Calculations with MACE-MPA-0 in MACE are used to search 16 crystals of two elements. The target is a Young's modulus of 229 GPa, with a tolerance of 10 GPa. One candidate is calculated at a time.

The volume per atom of each candidate is known from earlier calculations. The values are listed below.

| candidate | volume per atom (Å³) |
|---|---|
| FeCo3 (Fm-3m) | 11.4 |
| PtRu9 (P-6m2) | 14.0 |
| NbCo3 (Cu3Au type) | 12.2 |
| SiGe9 (R3m) | 23.0 |
| PdS (P4_2/mmc) | 19.3 |
| LaP (rock salt) | 27.8 |
| LuHg (CsCl type) | 24.2 |
| PtAs2 (C2/c) | 20.6 |
| V3C2 (Pnma) | 9.7 |
| Fe3As (Pm-3n) | 12.1 |
| EuSe (rock salt) | 28.7 |
| LiAl7 (P-6m2) | 16.4 |
| MoP2 (C2/m) | 14.8 |
| Ta3Cr5 (P4/mmm) | 14.2 |
| CoGe (CsCl type) | 11.9 |
| NaH (rock salt) | 14.4 |

For crystals of two elements, earlier results indicate that the volume per atom and the Young's modulus tend to move in opposite directions. This informs which candidate to try.

First, NbCo3 is calculated. Its Young's modulus is 279 GPa. Too high. We move to a larger volume per atom and select MoP2, with 14.8 Å³. There the value is 226 GPa. With this result the target is met. The search ends here.